## How the thickness of a film with (110) faces is chosen to give WMo (CsCl type) a wanted mean nearest-neighbour distance

For WMo (CsCl type), a mean nearest-neighbour distance of 2.6867 Å is wanted, with a tolerance of 0.0050 Å. The thickness of a film with (110) faces is changed from run to run, and the mean nearest-neighbour distance is calculated each time with r2SCAN in VASP 6.6.1. It should be kept in mind that runs are possible at 4.4, 8.9, 13.3 and 17.8 Å and at no other settings.

The first run is made at 4.4 Å, and a value of 2.5783 Å is obtained. The search was started at an extreme setting, and the result came out too low. Only one direction is left open. With 13.3 Å, the next run yields 2.6863 Å. The required accuracy has been reached, and the search is finished with two runs.